Target: minimum optical phonon frequency of AlP (wurtzite) at 99.43 cm⁻¹ ± 0.60 cm⁻¹. Variable: biaxial strain in the (11-20) plane. Method r2SCAN, program GPAW 26.7.0. Runs are available only at -3.6, -2.4, -1.2 and 0 %.

Run 1, at 0 %: 111.51 cm⁻¹. Result of the first run is above the target. That run already sat at the limit of the range, so the search can only move one way. -1.2 % gives 107.62 cm⁻¹.

From a linear fit to the last two runs, target near -3.7 %. Closest setting -3.6 % gives 99.62 cm⁻¹. The result is close enough to 99.43 cm⁻¹. Search ends.